Which of the crystals that contain lithium has the wanted volume per atom

The aim is a volume per atom of 21.4 Å³, within 0.9 Å³, among 11 crystals that contain lithium. Each candidate gets its own PBE+SOC calculation in SIESTA 5.4.2.

The mean atomic mass of each candidate is already known and is listed below.

```
candidate,structure,mean atomic mass (u)
LiI,wurtzite,66.92
RbLiH2,P4/mmm,23.61
Ba2NaLiPd2H6,P-3m1,43.62
LiAgS,P4/nmm,48.96
LiBr,NiAs type,43.42
NaLiMg2Pd2H6,P-3m1,24.79
SrLi,CsCl type,47.28
LiAgTe,P4/nmm,80.80
Li2O,Pn-3m,9.96
LiCl,rock salt,21.20
Li2F,CdI2 type,10.96
```

Guiding the choice: in earlier results for crystals that contain lithium, those with a higher mean atomic mass mostly had a larger volume per atom.

For RbLiH2, the first candidate, the calculated volume per atom is 20.3 Å³.

Below target, so the next pick is NaLiMg2Pd2H6, whose mean atomic mass, 24.79 u, is higher. Result: 11.7 Å³.

Against expectation, NaLiMg2Pd2H6 lands further from the target. Clearly mean atomic mass is not the only factor, and the search continues. With the value too low, LiAgS comes next for its higher mean atomic mass of 48.96 u, and it gives 16.3 Å³.

The linear estimate from the last two results is a mean atomic mass of about 75.76 u. Of the crystals left, LiAgTe, at 80.80 u, is nearest, and it gives 21.3 Å³.

This is the crystal we were looking for, so the search stops here.